We want the biaxial strain in the (0001) plane at which BP (wurtzite) has an in-plane stress of −2.47 GPa, to within 0.50 GPa. The runs use LDA in CP2K. The available settings are -1, -0.5, +0.5 and +1 %. There are no runs at any other setting.

Starting point: −1 %, which gives −5.08 GPa. The value so far is too low. Since more stretching needs more tensile stress, the next setting to try is −0.5 %, on the side that this points to. It gives −2.49 GPa. That is close enough to −2.47 GPa, within the tolerance, so the search ends after two runs.